At what biaxial strain in the (001) plane does the in-plane stress of SiGe (zinc blende) come to -0.702 GPa, within 0.200 GPa? To answer this, we ran calculations with r2SCAN in the unnamed code at a sequence of settings. The set of settings we were able to run comprises -1, -0.5, +0.5 and +1 % and nothing else.

The first run, at +1 %, gave 1.591 GPa. Since more stretching needs more tensile stress, and the value found so far was too high, the search shifted to +0.5 %, where the result was 0.811 GPa. A linear estimate from the latest two points places the target at roughly -0.47 %, and the run at the nearest setting, -0.5 %, returned -0.840 GPa. That is close enough to the target of -0.702 GPa, and no further runs were needed.

The following table gathers the runs covered so far and keeps them in the order in which they were done.

| strain (%) | in-plane stress (GPa) |
|---|---|
| 1 | 1.591 |
| 0.5 | 0.811 |
| -0.5 | -0.840 |